Which of the crystals of space group P4mm has the desired density?

Calculations with PBEsol in Quantum ESPRESSO 7.5 are used to identify which of 15 crystals of space group P4mm reaches a density of 7.32 g/cm³, within 0.30 g/cm³, by taking the candidates one at a time. The following table gives the known mean atomic mass of each candidate.

\begin{tabular}{lr}
\hline
candidate & mean atomic mass (u) \\
\hline
Ru4GeP & 84.6 \\
LiNbS3 & 39.2 \\
LiNbO3 & 29.6 \\
Fe2Co3Ni3 & 58.1 \\
CoCuAg2 & 84.6 \\
NiPtSi2 & 77.5 \\
WMoO6 & 47.0 \\
Ti2CuAg & 66.8 \\
TiPbSe3 & 98.4 \\
TaSiGe & 93.9 \\
ZrTi2NbN4 & 42.0 \\
BaTiS3 & 56.3 \\
HfNb2WN2 & 96.0 \\
BaZrCl2O2 & 55.2 \\
LiNbSe3 & 67.4 \\
\hline
\end{tabular}

Earlier results for crystals of space group P4mm show that those with a higher mean atomic mass mostly have a higher density as well. This trend guides the choice of which candidate to try next.

Taking BaZrCl2O2 first, we obtain 4.92 g/cm³.

That result is too low, so a crystal with a higher mean atomic mass comes next: NiPtSi2, whose mean atomic mass is 77.5 u. It gives 9.99 g/cm³.

A straight line through the last two results puts the target at a mean atomic mass of about 65.8 u. Of the candidates left, Ti2CuAg comes nearest, at 66.8 u, and it gives 7.35 g/cm³.

The target is met by Ti2CuAg, at 7.35 g/cm³. This took three runs.